Mg3CdO4 (Pm-3m): finding the pressure that gives a chosen minimum direct gap

We want to find the pressure at which Mg3CdO4 (Pm-3m) has a minimum direct gap of 3.51 eV, allowing a tolerance of 0.02 eV. The calculations use LDA in SIESTA 5.4.2. The calculations are restricted to the following settings: 0, 1.5, 3, 4.5 and 6 GPa.

At 0 GPa, the starting point, the result is 3.20 eV. The starting setting was at one end of the range, and the value it produced is too low. This leaves only settings on one side to try. We therefore continue with 3 GPa, which yields 3.36 eV. Drawing a straight line through the two most recent points gives roughly 5.8 GPa for the target. The closest setting we can use is 6 GPa, and it yields 3.51 eV. The result is close enough to the target of 3.51 eV, and the search stops after three runs.

The table below lists all runs described above, in the order in which they were made.

```
pressure (GPa)  minimum direct gap (eV)
0                                  3.20
3                                  3.36
6                                  3.51
```